Which of 9 crystals of space group P3m1 that contain oxygen has a density of 3.9 g/cm³, to within 0.2 g/cm³? To answer this, the density is calculated for one candidate at a time, with PBEsol in Quantum ESPRESSO.

The mean atomic mass of each candidate is known already. The values are these:

```
candidate	mean atomic mass (u)
CaZnO2	34
VWCO	66
Ti3SiO8	25
TaWCO	98
NbWCO	76
Tl2CO	109
MgHgO2	64
MgZnCd2O4	47
MgZnO2	30
```

Earlier results for crystals of space group P3m1 that contain oxygen show that those with a higher mean atomic mass mostly have a higher density. This guides the choice of the next candidate.

For the first candidate, NbWCO, the density comes out at 10.1 g/cm³.

Since the value exceeds the target, the next candidate should have a lower mean atomic mass. This is Ti3SiO8, at 25 u, which yields 1.9 g/cm³.

From the last two results, a straight line suggests a mean atomic mass of about 37 u. The remaining candidate closest to this is CaZnO2 (34 u), giving 4.0 g/cm³.

This crystal is therefore the one we were looking for, and no further candidates need checking.